Which share of Ba replaced by Sr gives BaO2 (I4/mmm) a band gap of 2.859 eV, within 0.040 eV? Calculations with r2SCAN+D3(BJ) in the unnamed plane-wave code settle this. Only 0, 25, 50, 75 and 100 % are available as settings for the runs.

We start at 75 % and get 3.266 eV. This is too high, and one run does not show which way to go, so we try 50 % next. It gives 3.069 eV. A straight line through the last two points meets the target at roughly 23 %. At 25 %, the nearest setting, we get 2.882 eV. That is close enough to the target of 2.859 eV, and the search ends.

The following table collects the runs described above in the order in which they were carried out.

```
share replaced (%)  band gap (eV)
75                          3.266
50                          3.069
25                          2.882
```